Which of 10 crystals of space group R3 has a band gap of 3.327 eV, within 0.100 eV? We calculate the band gap one candidate at a time with LDA in SIESTA 5.4.2. The crystal structures had been relaxed with PBE before these calculations.

For each candidate, the mean atomic mass is known in advance:

```
candidate   mean atomic mass (u)
ScGaIn2O6                     44
FeRuBi2O6                     67
Li2TaAsO6                     37
Ga3In3WO12                    49
NaLiNb2O6                     31
TaNbH2O6                      37
MgZnSiGeO6                    29
Si3Ge3N8                      30
NaLiTa2O6                     49
BaZrFe2O6                     44
```

Earlier results for crystals of space group R3 show that those with a higher mean atomic mass mostly have a smaller band gap. We use this to guide the choice.

Candidate one: Li2TaAsO6. Result: 2.461 eV. That's too low, so next is a crystal with a lower mean atomic mass: MgZnSiGeO6, at 29 u. It gives 3.324 eV. The value is within the tolerance, so the search ends with this crystal after two runs.